### Finding the right pressure for a chosen change in volume per atom in Na2Te (antifluorite)

At which pressure does the change in volume per atom of Na2Te (antifluorite) reach -11.17 %, within 0.70 %? Calculations with LDA in SIESTA 5.4.2 can answer this. Runs were possible at a fixed set of settings only. These were 1.5, 3, 4.5 and 6 GPa.

We start at 4.5 GPa. The result is -13.27 %. This falls short of the target. A single run cannot show the trend, so we test 6 GPa. It gives -16.23 %. A linear estimate from the last two results points to about 3.4 GPa. We run the closest setting, 3 GPa, and get -9.80 %. No setting hits the target. 3 GPa and 4.5 GPa sit next to each other, and their results bracket -11.17 %. Both miss by more than the tolerance allows. 3 GPa comes closest, at -9.80 %. Drawing a straight line between them puts the target near 3.6 GPa.